The task: find the biaxial strain in the (001) plane at which TaGa3 (I4/mmm) has a maximum zone-centre phonon frequency without LO shift of 194.59 cm⁻¹, within 2.00 cm⁻¹. We use PET-OMAD-S in UPET for each run. The calculations can be done at -1, 0, +1 and +2 %. No other settings are available.

The first try is at +1 %, and it gives 204.74 cm⁻¹.

This is above the target. One point alone shows no direction, so we add a run at +2 %. It gives 193.46 cm⁻¹. Good, that is within the tolerance. No more runs are needed.